To identify a crystal with a band gap of 1.063 eV (tolerance 0.100 eV) among 14 crystals that contain tin, LAK calculations were run in VASP for one candidate at a time. Prior to these calculations, the structures were relaxed with r2SCAN. For all candidates, the mean atomic mass had been determined previously. The values are listed below.

```
candidate             mean atomic mass (u)
Sn2Pb3Se3S2 (Cm)                     116.0
SiSn (Cm)                             73.4
KLiSn4Br10 (I422)                     82.5
HfSi2SnO8 (P2)                        40.1
GeSnBi2Sb2Te8 (C2/m)                 133.8
Si4Ge4SnC (R3m)                       53.4
Si7Sn (Amm2)                          39.4
InAgAu2Sn4 (P2/m)                    136.4
CsRbSnI5Br (Imm2)                    116.8
MgSc2SnO6 (Imm2)                      32.9
Si7SnC8 (R3m)                         25.7
Ni2Cu3Au4Sn3 (P3m1)                  121.0
WSnO5 (I4mm)                          54.6
GeSnO4 (P312)                         42.6
```

Earlier results for crystals that contain tin had shown a tendency for those with a higher mean atomic mass to have a smaller band gap, and the search made use of this.

The search began with Si4Ge4SnC, which gave 0.000 eV.

The next candidate, Si7SnC8, was chosen for its lower mean atomic mass of 25.7 u, because the previous value was too low. It gave 1.043 eV.

With this result, the crystal that was looked for had been found.